**Search among crystals that contain palladium for a specified volume per atom**

A crystal with a volume per atom of 40.570 Å³, within 0.400 Å³, was searched for among 15 crystals that contain palladium. To this end, the volume per atom was computed with the unnamed plane-wave code, using r2SCAN+D3(BJ), for one candidate at a time.

The table below summarizes the mean atomic mass of the candidates, which was known prior to the search.

```
candidate     structure  mean atomic mass (u)
PdSe2              Pnnm                  88.1
PdSe2         CdI2 type                  88.1
PdTeSe            P-3m1                 104.3
PdTeSe             P3m1                 104.3
AuPd3            I4/mmm                 129.1
BaSrZrPdO6        F-43m                  51.9
PdSe2             Fd-3m                  88.1
Ba2ZrPdO6         Fm-3m                  56.8
Pd4Se7S            P3m1                  84.2
Sr2ZrPdO6         Fm-3m                  46.9
InCuPd2           P-6m2                  97.8
PdTe2         CdI2 type                 120.5
Pd2Ru3Si3Ge2       Cmmm                  74.6
V2Pd3S8           P-3m1                  52.1
Cs2PdI6           Fm-3m                 126.0
```

The choice of the next candidate was based on earlier results for crystals that contain palladium, according to which a higher mean atomic mass is mostly accompanied by a larger volume per atom. The calculation for PdSe2 (Pnnm), chosen as the first candidate, yielded 20.442 Å³. This result is too low, so a crystal with a higher mean atomic mass was chosen next: Cs2PdI6, whose mean atomic mass is 126.0 u. It gave 40.606 Å³. With this value, the crystal sought was found, and no further candidates were examined.